Here the pressure is varied until the calculated change in volume per atom of Ni3Cu (Cu3Au type) lies within 0.10 % of -3.08 %. All runs use MACE-MPA-0 in MACE. Runs are possible only at the following settings: 2, 4, 6 and 8 GPa.

A first calculation at 4 GPa yields -2.08 %.
Because the result is too high and one run cannot tell which way to go, 6 GPa is tried as a second setting, giving -3.03 %.
This meets the target within the allowed tolerance, and the search ends with two runs in total.